Which share of Se replaced by Te yields the wanted mean nearest-neighbour distance in Ta2Se3 (P2_1/m)

The goal is the share of Se replaced by Te at which Ta2Se3 (P2_1/m) has a mean nearest-neighbour distance of 2.57 Å, to within 0.01 Å. Each run uses PBEsol in VASP. The choice of setting is limited to 0, 33.3, 66.7, 83.3 and 100 %.

The first run, at 100 %, gives 2.76 Å. The result is too high, and the first run sat at the edge of the range. So only one direction is left. Running 66.7 % gives 2.68 Å. A straight line through the last two runs reaches the target near 21 %. The nearest available setting is 33.3 %, which gives 2.61 Å. The linear estimate from the last two runs is about 14 %. We take 0 %, the nearest available, and obtain 2.57 Å. The target is 2.57 Å, and this result lies within the tolerance. We stop here.